Among crystals that contain rhodium: finding a crystal with a given formation energy

Among 12 crystals that contain rhodium, we looked for one with a formation energy of -0.7531 eV/atom, within 0.0300 eV/atom. The formation energy was calculated with vdW-DF-C09 in SIESTA, candidate by candidate. For each candidate, the mean atomic mass was known in advance. The table gives it.

| candidate | mean atomic mass (u) |
|---|---|
| Al8CoNiRh2Ru4 (Cmmm) | 59.0 |
| InRh (CsCl type) | 108.9 |
| VRh3 (Cu3Au type) | 89.9 |
| TiRh (CsCl type) | 75.4 |
| CaRh2O6 (P-31m) | 38.0 |
| Al8CoCuRh2Ru4 (Cmmm) | 59.3 |
| Al3Cu2Rh (P4/mmm) | 51.8 |
| RhO2 (rutile) | 45.0 |
| Pt2RhTe6 (C2/m) | 139.9 |
| Al3NiPtRh (P3m1) | 72.9 |
| Co2NiRh (Pmm2) | 69.9 |
| Al3Ni2Rh (P4/mmm) | 50.2 |

For crystals that contain rhodium, earlier data linked mean atomic mass and formation energy. A higher mean atomic mass mostly came with a higher formation energy. That guided which candidate we tried. The first candidate was InRh. Its formation energy came out as -0.3892 eV/atom. Too high. The next candidate needed a lower mean atomic mass. TiRh had 75.4 u and gave -0.7570 eV/atom. This was the one. It met the target of -0.7531 eV/atom, and the search ended after two runs.